Which of 9 crystals that contain cobalt has a density of 8.90 g/cm³, within 0.04 g/cm³? To answer this, we run EAM calculations in LAMMPS, one candidate at a time. For every candidate, the mean atomic mass is already known. The table shows these values.

<table>
<tr><th>candidate</th><th>mean atomic mass (u)</th></tr>
<tr><td>Co2Cu (I4/mmm)</td><td>60.5</td></tr>
<tr><td>CoCuAgPd (P3m1)</td><td>84.2</td></tr>
<tr><td>Fe2CoNi2Pd3 (Amm2)</td><td>75.9</td></tr>
<tr><td>Fe2CoNi5 (Pmmm)</td><td>58.0</td></tr>
<tr><td>Co2Ni3Cu3 (P4mm)</td><td>60.6</td></tr>
<tr><td>Co2AgPd (P-6m2)</td><td>83.0</td></tr>
<tr><td>Co2Cu3 (R-3m)</td><td>61.7</td></tr>
<tr><td>Co3Cu (P-6m2)</td><td>60.1</td></tr>
<tr><td>Fe8Co4NiPd3 (Pmm2)</td><td>66.3</td></tr>
</table>

To choose the next candidate, I rely on earlier results for crystals that contain cobalt: those with a higher mean atomic mass mostly have a higher density. We begin the search with Co2AgPd. Its density comes out as 10.04 g/cm³. Since the last value is too high, the next candidate is Fe2CoNi5, with a lower mean atomic mass of 58.0 u. We obtain 8.66 g/cm³. The last two results suggest, by a straight line, a mean atomic mass of about 62.3 u for the target. Among the candidates left, Co2Cu3 (61.7 u) is nearest, and its result is 8.86 g/cm³. That is close enough to 8.90 g/cm³, and the search ends with this crystal.